Target: an effective electron mass of 0.155 mₑ, within 0.020 mₑ, among 11 crystals that contain sodium. Candidates are computed one by one using LDA in GPAW 26.7.0. These calculations use structures relaxed with PBEsol.

The band gap of each candidate is known from earlier calculations and listed below.

```
candidate	structure	band gap (eV)
NaCNO	R3m	4.18
NaLiAsPN4	I-4	3.94
Na3LiGa4S8	P-4	2.47
Na2ZnSe2	Ibam	1.70
Na2SnAs2S6	P-3	0.79
NaMgBO3	C2/c	3.64
Na2SnSe3	P-1	0.92
Na6CdI8	Fm-3m	2.43
CsNaTa2O6	Amm2	2.21
NaAlCd2Te4	I-42m	1.03
NaTaO3	R-3	4.59
```

Among crystals that contain sodium, a larger band gap has mostly gone with a larger effective electron mass in earlier results. The choice follows this.

1. The search begins with Na3LiGa4S8, at 0.293 mₑ.
2. Since the value is too high, we pick CsNaTa2O6 with its smaller band gap (2.21 eV) and obtain 0.461 mₑ.
3. Contrary to the rule of thumb, CsNaTa2O6 moved the result away from the target. The band gap alone does not decide, and the search continues. Since the value is too high, we pick NaAlCd2Te4 with its smaller band gap (1.03 eV) and obtain 0.112 mₑ.
4. Too low. Next is Na2ZnSe2, with the larger band gap of 1.70 eV, giving 0.167 mₑ.

The target, 0.155 mₑ, is met within tolerance, so the search ends with this crystal after four runs.